### Screening crystals that contain tantalum for a chosen longitudinal speed of sound

I looked for a crystal among 8 crystals that contain tantalum whose longitudinal speed of sound is 5.968 km/s to within 0.060 km/s, computing one at a time with PET-MAD-S 1.6 in UPET.

Each candidate's mean atomic mass is known in advance:

```
candidate           structure  mean atomic mass (u)
TaNbN                    P31m                    96
TaSi4C5                  Imm2                    35
TaNbGe4                  F222                    94
HfTa2MoC4                 R3m                    86
KTaS3        cubic perovskite                    63
Zr2Ta4WC7                  Cm                    84
TiTa2Nb2Ru5            P4/mmm                   110
TaVRe2                   P2/m                   151
```

For crystals that contain tantalum, previous calculations show mean atomic mass and longitudinal speed of sound mostly moving in opposite directions: a higher mean atomic mass, a lower longitudinal speed of sound. The choice follows from that.

1. I started with TaSi4C5. Its longitudinal speed of sound comes out as 8.409 km/s.
2. Above the target. A higher mean atomic mass is tried with TaNbGe4 (94 u), which gives 5.285 km/s.
3. A straight line through the last two results puts the target at a mean atomic mass of about 81 u. Closest among those left is Zr2Ta4WC7 (84 u), which gives 6.139 km/s.
4. Joining the last two results by a straight line, the target falls at a mean atomic mass of about 86 u. Next is HfTa2MoC4, at 86 u: 5.979 km/s.

That is the one, so no further candidates need to be checked.